I wanted to find the biaxial strain in the (0001) plane at which CaZn2 (P6/mmm) has a mean nearest-neighbour distance of 2.82 Å (tolerance 0.01 Å), so I ran MACE with MACE-MPA-0 at several settings. The settings available to me are -2, -1, 0, +1 and +2 %, and nothing in between.

I started at 0 % and got 2.80 Å. The value so far was too low. Since stretching a crystal usually moves its atoms apart, I knew which side to go to, and the next run at +2 % gave 2.84 Å.

The last two runs, joined by a straight line, point to about +1.0 %. I went with +1 %, the closest I could do, which gave 2.82 Å. This meets the target of 2.82 Å within the tolerance, and I ended the search after three runs.